Here the question is which of 13 crystals that contain germanium has a band gap of 5.39 eV, within 0.20 eV. To answer it, I calculate the band gap with HSE03 in the unnamed plane-wave code, one crystal at a time. Before these calculations, I relaxed the crystal structures with PBEsol. For every candidate I already know the mean atomic mass, as the following table shows.

```
candidate	structure	mean atomic mass (u)
Cd4SiGeO8	I-4	48
Al2SiGeO7	Cm	24
Si3Ge3N8	C2	30
Si4GeSn	P-1	51
GeSn3O8	I-42m	46
Ge3P4	P31c	49
Ca2GeO4	P2_1/c	31
MgZnGeO3	P3m1	35
SiGe	zinc blende	50
SiGe2SnO8	P-1	35
SiGe3O8	C2/m	31
GaRh3Ge2	P6/mmm	87
ZrGeO4	Cmmm	38
```

Earlier results for crystals that contain germanium show that those with a higher mean atomic mass mostly have a smaller band gap. I use this to guide my choice.

For MgZnGeO3, the first crystal I calculate, the result is 1.15 eV. That is too low, so I turn to a crystal with a lower mean atomic mass: Al2SiGeO7, whose mean atomic mass is 24 u. It gives 5.34 eV. This candidate is the one I wanted, found after two runs.